Using r2SCAN in the unnamed code, we look for the pressure that brings the density of W (bcc) to 19.23 g/cm³, within 0.02 g/cm³. Any answer must be taken from the settings that can actually be run, which are -2, -1, 0, 0.9, 2.1, 4.5, 9, 15, 22.5 and 30 GPa.

The first run, at 0 GPa, gives 19.18 g/cm³. As pressure raises the density, and the result so far is too low, 0.9 GPa is tried next. It yields 19.23 g/cm³. The result lies within the tolerance, which ends the search after two runs.